Exercise: at which pressure does the elastic constant C12 of ZrH2 (I4/mmm) reach 119 GPa, within 5 GPa? Calculations with PET-OMAD-S in UPET 0.3.1 answer this. We may compute the crystal at 0, 5, 10 and 15 GPa and at no other setting.

A first run at 0 GPa yields 108 GPa. The first run, at an end of the range, falls short, so the remaining candidates all lie on one side of it. The next, 10 GPa, yields 132 GPa.

A linear estimate gives about 4.6 GPa. The nearest setting that can be run is 5 GPa. It gives 131 GPa. The target 119 GPa falls between the results for the adjacent settings 0 GPa and 5 GPa, and neither lies within the tolerance. The closest result is 108 GPa, for 0 GPa. A linear estimate gives about 2.4 GPa.

The following table summarizes every run described above, in order.

| pressure (GPa) | C12 (GPa) |
|---|---|
| 0 | 108 |
| 10 | 132 |
| 5 | 131 |